Using VASP 6.6.1 at the evGW0@PBEsol level, we calculate the minimum direct gap of 10 crystals of four elements one at a time until a value of 2.6 eV, within 0.1 eV, is found. Prior to these calculations, all structures were relaxed using PBEsol.

For each candidate, the mean atomic mass is available in advance and is shown below.

| candidate | mean atomic mass (u) |
|---|---|
| Mg2ZnHg3O6 (C2/m) | 67.6 |
| BaMg2Hg3O6 (C2/m) | 73.6 |
| In2Ag2Te3S (C2) | 107.5 |
| AlGa2Au3O6 (C2/m) | 71.1 |
| Li2In2Te3S (C2) | 82.3 |
| CaMg2Hg3O6 (C2/m) | 65.5 |
| AlGa2Ag3O6 (C2/m) | 48.8 |
| Mg2CdHg3O6 (C2/m) | 71.6 |
| Li3AlGa2O6 (P-31m) | 23.6 |
| ZrWMoO8 (Cm) | 45.4 |

Earlier results for crystals of four elements indicate that those with a higher mean atomic mass mostly have a smaller minimum direct gap, and this trend guides the choice of candidates.

For the first candidate, Li3AlGa2O6, the calculated minimum direct gap is 7.3 eV.

Since the result lies above the target, the next candidate should have a higher mean atomic mass. The choice is BaMg2Hg3O6 (73.6 u), giving 3.5 eV.

A linear estimate based on the two latest results gives a mean atomic mass of about 85.4 u. The closest remaining crystal, Li2In2Te3S (82.3 u), yields 2.5 eV.

This crystal therefore meets the criterion of 2.6 eV, and the search concludes after three runs.